Screening crystals that contain cadmium by minimum direct gap

Aim: among 9 crystals that contain cadmium, find one with a minimum direct gap of 0.7 eV, within 0.1 eV. Candidates are calculated one by one with SCAN in VASP 6.6.1. Geometries come from an earlier relaxation with PBE. Each candidate's mean atomic mass is known beforehand. The values are as follows.

| candidate | mean atomic mass (u) |
|---|---|
| Mg2Zn2CdO5 (R3m) | 37.18 |
| Zn5CdSeS5 (P3m1) | 56.55 |
| BeCd2HgTe4 (Pm) | 118.10 |
| CdTiO3 (R3c) | 41.65 |
| Cd4B3SbO10 (Cm) | 42.43 |
| BeCd2HgS4 (Pm) | 70.33 |
| BeCd2HgSe4 (Pm) | 93.79 |
| ZnCdSe2 (R3m) | 83.93 |
| Cd2SeS (P3m1) | 83.96 |

Earlier results suggest a rule for crystals that contain cadmium. Those with a higher mean atomic mass mostly show a smaller minimum direct gap, and the next candidate is picked accordingly.

The search starts with Zn5CdSeS5, whose minimum direct gap comes out at 1.6 eV. Since the value is too high, Cd2SeS is chosen for its higher mean atomic mass of 83.96 u. Its result is 1.0 eV. Linear estimate from the last two results: a mean atomic mass of about 97.66 u. The closest remaining candidate is BeCd2HgSe4, at 93.79 u. It gives 0.7 eV. This is the crystal in question, and the search ends.